Among 13 films with (11-20) faces, one with a surface energy of 1.01 J/m² within 0.05 J/m² is searched for. Each candidate is calculated in turn with LDA using VASP.

For each candidate, the mean nearest-neighbour distance from previous calculations is shown in the table below.

| candidate | crystal structure | film | mean nearest-neighbour distance (Å) |
|---|---|---|---|
| Al2Ga2InAs5(11-20) | R3m | 6.1 Å | 2.445 |
| MnTe(11-20) | NiAs type | 4.0 Å | 2.551 |
| Mg4Se3S(11-20) | R3m | 8.2 Å | 2.450 |
| ScZnAlO4(11-20) | R3m | 6.4 Å | 1.867 |
| BN(11-20) | wurtzite | 3.8 Å | 1.448 |
| ZnCu3(11-20) | R-3m | 6.4 Å | 2.430 |
| Ga2In2As3P(11-20) | R3m | 8.2 Å | 2.437 |
| NaFeO2(11-20) | R-3m | 8.6 Å | 1.954 |
| MgZn3O4(11-20) | P3m1 | 8.0 Å | 1.901 |
| AlInSbP(11-20) | R3m | 8.4 Å | 2.484 |
| Ga3As2N(11-20) | P3m1 | 3.7 Å | 2.110 |
| LiAsO3(11-20) | R-3 | 7.2 Å | 1.800 |
| Al3GaAsP3(11-20) | R3m | 7.8 Å | 2.333 |

Among films with (11-20) faces, a larger mean nearest-neighbour distance has mostly been found together with a lower surface energy in earlier calculations, and the search is guided accordingly. A surface energy of 3.13 J/m² is obtained for BN(11-20), the first candidate. The result is too high. Ga2In2As3P(11-20), whose mean nearest-neighbour distance is larger at 2.437 Å, follows and gives 0.64 J/m². A straight line through the last two results puts the target at a mean nearest-neighbour distance of about 2.290 Å. Al3GaAsP3(11-20) comes nearest among those left (2.333 Å) and gives 0.98 J/m². This matches 1.01 J/m² within the tolerance, so the search is concluded with this crystal.